### Picking a candidate from crystals of space group Cm that contain sulfur with a given formation energy

To find which of 13 crystals of space group Cm that contain sulfur has a formation energy of −1.322 eV/atom within 0.050 eV/atom, I calculated the formation energy for one candidate at a time with PBE in VASP. Earlier calculations give the following volumes per atom for the candidates:

\begin{tabular}{lr}
\hline
candidate & volume per atom (Å³) \\
\hline
MnHgS2 & 23.9 \\
RbAgAu6S4 & 27.7 \\
Hg6Se5S & 30.2 \\
Mg2SeS & 24.9 \\
La4TeS3O4 & 20.7 \\
Ge5Te4S & 26.8 \\
Cd6TeSe3S2 & 27.8 \\
CuAu2TeS3I & 28.8 \\
Pr2Mn3Sb4S12 & 22.4 \\
Cd5Te2Se2S & 31.4 \\
Zn3HgSe2S2 & 23.5 \\
GeSnSb4S8 & 26.3 \\
CdCuSeSO8 & 13.4 \\
\hline
\end{tabular}

For crystals of space group Cm that contain sulfur, previous results suggest that the volume per atom and the formation energy tend to rise together. So a candidate with a larger volume per atom is likely to have a higher formation energy as well. The calculation for CuAu2TeS3I, the first candidate, gives −0.005 eV/atom. The result is above the target, so I moved to a crystal with a smaller volume per atom, namely La4TeS3O4 (20.7 Å³). That gives −2.593 eV/atom. A linear estimate from the last two results suggests a volume per atom of about 24.7 Å³. Among those left, Mg2SeS is closest with 24.9 Å³. Its result is −1.335 eV/atom. So this crystal is the one, found after three runs.